This page records a search for the pressure at which the lattice parameter b of Nb3Co2NiRu6 (Pmm2) comes to 3.8145 Å, with a tolerance of 0.0030 Å. All runs use PBE in SIESTA. Any answer must be taken from the settings that can actually be run, which are 0, 4, 8 and 12 GPa.

At 4 GPa, the first value obtained is 3.8331 Å.

The current value is too high. It is known that pressure usually shortens the lattice parameters, so 12 GPa is the sensible next step. The run at 12 GPa gives 3.7978 Å.

A straight line through the last two runs reaches the target at about 8.2 GPa. The nearest available setting is 8 GPa, which gives 3.8140 Å.

That is within the tolerance, and the search is complete.